### Selecting a crystal by maximum zone-centre phonon frequency without LO shift among crystals that contain antimony

Here, 13 crystals that contain antimony are candidates, and the task is to find one whose maximum zone-centre phonon frequency without LO shift is 236.22 cm⁻¹, within 6.00 cm⁻¹. Maximum zone-centre phonon frequency without LO shift is calculated for each in turn with SevenNet-0+D3(BJ) in SevenNet. Below, the known mean atomic mass is given for each candidate.

| candidate | mean atomic mass (u) |
|---|---|
| Sb4TeSe4O (Cm) | 95 |
| BiSbS2I2 (Pmn2_1) | 108 |
| Sb4Se3S3 (Pmn2_1) | 82 |
| BiSbTe3 (Cm) | 143 |
| AlGa3Sb2As2 (P3m1) | 79 |
| AlGaSbAs (Pmm2) | 73 |
| Sb2S3 (R-3m) | 68 |
| GaInSb2 (P-4m2) | 107 |
| TaNbSb2 (Pc) | 129 |
| Bi3SbTe3S3 (R3m) | 123 |
| TaPbSbO6 (F-43m) | 67 |
| ScBi2SbTe4Se2 (Pm) | 125 |
| AlInSbAs (Pmm2) | 85 |

For crystals that contain antimony, earlier results indicate that the maximum zone-centre phonon frequency without LO shift is mostly lower where the mean atomic mass is higher, which informs the choice of candidate.

1. The first candidate is Sb4TeSe4O, with a maximum zone-centre phonon frequency without LO shift of 345.11 cm⁻¹.
2. Too high. Next comes BiSbS2I2, whose mean atomic mass is higher at 108 u, and it gives 280.45 cm⁻¹.
3. Drawing a straight line through the last two results points to a mean atomic mass of about 117 u. Bi3SbTe3S3, with 123 u, is nearest among those left and gives 240.40 cm⁻¹.

This is within the tolerance of the target, so this crystal is the one sought.